Biaxial strain in the (010) plane as a means of setting the band gap of SnPbF4 (C222_1)

At which biaxial strain in the (010) plane does the band gap of SnPbF4 (C222_1) reach 3.09 eV, within 0.01 eV? This was determined by LDA calculations in CP2K 2026.2. All calculations start from structures relaxed with r2SCAN. Results can be obtained at -2, -1, 0, +1 and +2 %, but not at intermediate or further settings.

Starting at 0 %, the calculation returns 3.13 eV.

Being above the target, the first value does not by itself indicate how to proceed, so +1 % is tried next and gives 3.17 eV.

The last two runs, joined by a straight line, point to approximately −1.0 %. At −1 %, the closest available setting, the value is 3.09 eV.

This value meets the target within the tolerance, and the search is therefore complete.